The question is which of 14 crystals that contain palladium reaches a shear modulus of 110 GPa within 4 GPa. Calculations with PET-OMat-S in UPET 0.3.1 address one candidate at a time.

The formation energy of each candidate is known from earlier calculations:

| candidate | formation energy (eV/atom) |
|---|---|
| NiPdSiGe (P4mm) | -0.33 |
| MnCoNiPd (Pmmm) | -0.04 |
| Pd5Pb3 (Pbam) | -0.21 |
| Pd2Ir7 (P-31m) | 0.08 |
| Sr2Pd3Pt (R-3m) | -0.70 |
| CrNiPdPt (Cmmm) | -0.01 |
| PdIrSi2 (Pmc2_1) | -0.63 |
| MnFe2CoPd2 (P2/m) | -0.02 |
| Ti4PdPt3Si8 (Pm) | -0.50 |
| CuPdSn (I4/mmm) | -0.27 |
| Co2PdRuSi8 (R3m) | -0.35 |
| TiPdTe4 (P-3m1) | -0.49 |
| Co3Pd (Pmmm) | 0.05 |
| CoPdRu2 (P4/mmm) | 0.22 |

For crystals that contain palladium, earlier results indicate that formation energies and shear moduli mostly rise together. Candidates are chosen accordingly.

TiPdTe4 is calculated first: 12 GPa.

That is too low. Next comes a crystal with a higher formation energy: CoPdRu2, at 0.22 eV/atom. It gives 110 GPa.

With a target of 110 GPa, this crystal meets the criterion, and no further crystals are needed.